The aim of this series of runs is to find the biaxial strain in the (001) plane at which the volume per atom of Zr2Ti3N5 (I4/mmm) reaches 10.382 Å³, within 0.020 Å³. Each run is a PBEsol calculation in Quantum ESPRESSO 7.5. The settings available for runs are -1.5, -0.75, 0, +0.75 and +1.5 %, and each run uses exactly one of them.

Starting at 0 %, the value obtained is 10.432 Å³. The result up to here was too high. Given that stretching a crystal usually gives it more volume, the appropriate next setting was -1.5 %, and it gave 10.187 Å³. Because the values at -1.5 % and 0 % lie on either side of the target, the next point is chosen at -0.75 %, between them. It gives 10.309 Å³. Between the neighbouring settings -0.75 % and 0 % the result passes the target of 10.382 Å³, but neither of them lands within the tolerance, and no setting satisfies the search. The nearest result belongs to 0 %, with 10.432 Å³. Interpolating linearly between the two gives an estimate of about -0.30 %.